### Searching crystals of space group P4/mmm for a wanted shear modulus

Which of 15 crystals of space group P4/mmm has a shear modulus of 48.7 GPa, within 4.0 GPa? We calculate the shear modulus with PET-OMat-S in UPET, one candidate at a time. From earlier calculations, each candidate has a known volume per atom. The table collects them.

```
candidate   volume per atom (Å³)
Y2InPdSn4                  24.11
Mn2HgPb                    20.42
AlFeNi2                    11.69
HfFePd6                    15.42
Ti2TaAlRu4                 14.74
GaInCo6N2                  10.93
W2TeO9                     14.24
Mn2AlCo4Ge                 11.64
InCo6BiN2                  11.94
Li5MgP                     18.48
Ti3Rh2Mo                   15.23
FePd3                      14.58
Cr3Re                      12.57
NaLaPI                     30.44
Sr2CrAuO4                  15.07
```

To choose, we use what earlier results show for crystals of space group P4/mmm. Those with a larger volume per atom mostly have a lower shear modulus.

Our first calculation is for Mn2HgPb. It gives 7.8 GPa. This is too low, so we go to a crystal with a smaller volume per atom. That is Sr2CrAuO4, with 15.07 Å³. Its result is 46.2 GPa. That is close enough to 48.7 GPa. This crystal is the one we wanted.